This search looks for the biaxial strain in the (110) plane that gives BaMoO3 (cubic perovskite) a maximum zone-centre phonon frequency without LO shift of 554.17 cm⁻¹. The tolerance is 0.90 cm⁻¹. Each run uses PBEsol in VASP 6.6.1. Settings are fixed in advance. They are 0, +1, +2 and +3 %, and runs are possible at these only.

At 0 %, the first calculation gives 560.94 cm⁻¹. No setting lies past the one used first. That first value was too high. The search can therefore move in one direction only. It moves to +1 %, which gives 556.90 cm⁻¹.

A straight line through the last two runs reaches the target at about +1.7 %. The nearest available setting is +2 %. It gives 552.30 cm⁻¹. No setting meets the target. Its value, 554.17 cm⁻¹, falls between the results for +1 % and +2 %. These two settings are neighbours. Both miss by more than the tolerance. +2 % comes closest, with 552.30 cm⁻¹. Linear interpolation puts the target at about +1.6 %.